## A target volume per atom among crystals that contain sulfur

Among 10 crystals that contain sulfur, we look for a volume per atom of 26.30 Å³ with a tolerance of 0.30 Å³. The volume per atom of each candidate is calculated with LDA in VASP, one at a time. The table below lists the mean atomic mass of each candidate, which is already known.

```
candidate	structure	mean atomic mass (u)
MgZn4PbS6	R3m	57
WMoS4	P-6m2	68
BaS	rock salt	85
NaErS2	R-3m	64
Na2Bi2SeS3	Imm2	80
Ga4TeSe2S	P3m1	75
Mg3Zn4CdS8	Pm	44
Zr2HfS6	Immm	61
Pb3SeS2	P-3m1	127
Cd3Se2S	P3m1	88
```

Among crystals that contain sulfur, a higher mean atomic mass mostly goes with a larger volume per atom, as earlier results show. We use this to choose among the candidates.

Candidate 1 is Zr2HfS6, with a calculated volume per atom of 19.25 Å³.

To raise the result, we choose a higher mean atomic mass. The candidate Cd3Se2S (88 u) gives 26.26 Å³.

This crystal meets the target of 26.30 Å³ within the tolerance. The search ends here, after two runs.